Which of 10 crystals that contain tantalum has an elastic constant C13 of 107.36 GPa, within 5.00 GPa? We calculate the elastic constant C13 with SevenNet-l3i5 in SevenNet, one candidate at a time. Earlier calculations provide the volume per atom of every candidate, as listed here.

| candidate | structure | volume per atom (Å³) |
|---|---|---|
| Sr2TaAlO6 | P4/mcc | 12.28 |
| TaMoC2 | P-3m1 | 11.35 |
| TaNbPC | P-6m2 | 16.86 |
| TaNbVC3 | P3m1 | 10.68 |
| LaTaTe2O2 | R-3m | 20.79 |
| TaIn2Ni | I4/mmm | 18.17 |
| Ta2WCN2 | P3m1 | 10.79 |
| NaTaP2 | R-3m | 19.21 |
| TiTaRu2 | P4/mmm | 15.33 |
| TiTaO4 | I-4m2 | 12.63 |

Earlier results show that, for crystals that contain tantalum, the elastic constant C13 is mostly lower where the volume per atom is larger. This is the rule we use to pick candidates.

We begin with TaIn2Ni, which gives 100.81 GPa.

The value lies below the target, so we turn to TaNbPC, whose volume per atom of 16.86 Å³ is smaller. It comes out at 103.93 GPa.

This is the crystal that meets the target, found after two runs.